For TaCrS4 (P-6m2), the pressure is to be found at which the volume per atom comes to 17.0 Å³ ± 0.1 Å³. Each setting is calculated with rev-vdW-DF2 in VASP 6.6.1. The possible settings for a run are limited to 0, 0.5, 1 and 2 GPa, so the answer has to be found among these values.

At 0 GPa, the starting point, the calculation gives 17.7 Å³. The value so far is too high. Since pressure lowers the volume per atom, the next run moves to 0.5 GPa, which gives 17.5 Å³.

The last two runs, joined by a straight line, point to roughly 1.75 GPa. The closest setting that can be used is 2 GPa, and it yields 17.0 Å³. The result lies close enough to the target of 17.0 Å³, and the search stops after three runs.

All runs of this procedure are summarised in the following table, in chronological order.

| pressure (GPa) | volume per atom (Å³) |
|---|---|
| 0 | 17.7 |
| 0.5 | 17.5 |
| 2 | 17.0 |